Calculations with PBE, run in the unnamed code, are used to find the biaxial strain in the (0001) plane that gives Ni3S2 (R32) a density of 6.09 g/cm³ within 0.02 g/cm³. Only the settings -3, -1.5, 0, +1.5 and +3 % are available for runs.

The first run, at −1.5 %, gives 6.03 g/cm³.
The value obtained is too low. Physically, stretching a crystal usually lowers its density. The search accordingly proceeds to −3 %, with a result of 6.13 g/cm³.
Neither −3 % nor −1.5 % gives a result within the tolerance, although the target of 6.09 g/cm³ lies between them and no setting exists between the two. Of these, −3 % is closer, with 6.13 g/cm³. By a straight line between the two results, the target would be reached at about −2.4 %.